**Which of the crystals that contain tellurium has the wanted maximum zone-centre phonon frequency without LO shift**

Goal: among 10 crystals that contain tellurium, find one whose maximum zone-centre phonon frequency without LO shift is 114 cm⁻¹ within 7 cm⁻¹. Method: r2SCAN calculations in VASP, one candidate after another.

The following table shows each candidate with its known mean atomic mass.

```
candidate           mean atomic mass (u)
Cd3TeSeS (P3m1)                    95.98
TeSe3 (P4/mmm)                     91.13
Pb3Te2Se (I4/mmm)                 159.30
CdPbTeS (R3m)                     119.82
Cd2TeS (R3m)                       96.12
KIn3P2Te2 (P-4m2)                  87.59
Ag2HgSiTe3S (Cm)                  107.41
In3CuP2Te2 (P-4m2)                 90.64
HgCdTe2 (P3m1)                    142.05
TlAgTe (Pnma)                     146.62
```

Earlier results for crystals that contain tellurium show that those with a higher mean atomic mass mostly have a lower maximum zone-centre phonon frequency without LO shift. This rule guides the choice of the next candidate.

The first candidate is In3CuP2Te2. Its maximum zone-centre phonon frequency without LO shift comes out as 310 cm⁻¹. This is too high, so the next candidate should have a higher mean atomic mass. We take HgCdTe2, whose mean atomic mass is 142.05 u. It gives 139 cm⁻¹. Linear estimate: a mean atomic mass of about 149.57 u. Nearest candidate left: TlAgTe, with 146.62 u. Result: 127 cm⁻¹. From the last two results, a straight line points to a mean atomic mass near 151.57 u. Pb3Te2Se is nearest among those left, with 159.30 u, and gives 110 cm⁻¹. No further crystals need to be checked, because this result is within the tolerance. This crystal is the one that was looked for.